### Tuning the strain normal to the plane of BaSrZr2O6 (Pmm2) by biaxial strain in the (001) plane

The question is at which biaxial strain in the (001) plane the strain normal to the plane of BaSrZr2O6 (Pmm2) reaches -0.4 %, within 0.1 %. Calculations with r2SCAN in the unnamed code answer it. Runs are available only at -1.5, -0.75, +0.75 and +1.5 %.

At -1.5 %, the first run gives 1.2 %. The last result was too high. The next setting was chosen on the side indicated by a known effect. That effect is that a crystal that is stretched in a plane usually gets thinner across it. With +0.75 %, the value is -0.4 %. This value lies close enough to the target of -0.4 %. The search is complete.